# The strain along [010] under uniaxial stress that gives GaIn2Te2Se (Immm) a chosen uniaxial stress

The question here is at which strain along [010] under uniaxial stress the uniaxial stress of GaIn2Te2Se (Immm) reaches 0.897 GPa, within 0.200 GPa. It is answered with r2SCAN calculations in VASP. Calculations for this entry are available only at -3, -1.5, +1.5 and +3 %.

The opening run is made at -3 % and comes out at -2.693 GPa. Given that more stretching needs more tensile stress, a result that is too low calls for a move toward -1.5 %. The run there gives -1.173 GPa. A linear estimate from the last two results puts the target near +0.5 %, so the next run is at +1.5 %, the closest setting available, and gives 0.885 GPa. The result lies within the allowed deviation from the target, so the search ends after three runs.